The target is a band gap of 0.995 eV, with a tolerance of 0.050 eV. There are 8 crystals of space group P31m to choose from. Each band gap comes from an LDA calculation in the unnamed plane-wave code. Each candidate has a known formation energy from previous calculations. The table shows these values.

| candidate | formation energy (eV/atom) |
|---|---|
| MgZn3Hg2Se6 | −0.5717 |
| MgZn3Sn2Se6 | −0.5073 |
| Mg2Zn3CdSe6 | −0.8127 |
| MgZn3Pb2Se6 | −0.5394 |
| Hf3W3C5N | −0.4002 |
| MgZn3Cd2Se6 | −0.6950 |
| MgZn3Be2Se6 | −0.7927 |
| HfWCN | −0.8075 |

Earlier results for crystals of space group P31m show a trend. Those with a higher formation energy mostly have a smaller band gap. This trend guides the choice of candidates. First, MgZn3Pb2Se6 is calculated. It gives 0.481 eV. This is too low. So a crystal with a lower formation energy is next: MgZn3Cd2Se6, with −0.6950 eV/atom. It gives 0.995 eV. This crystal meets the target. No further candidates were checked.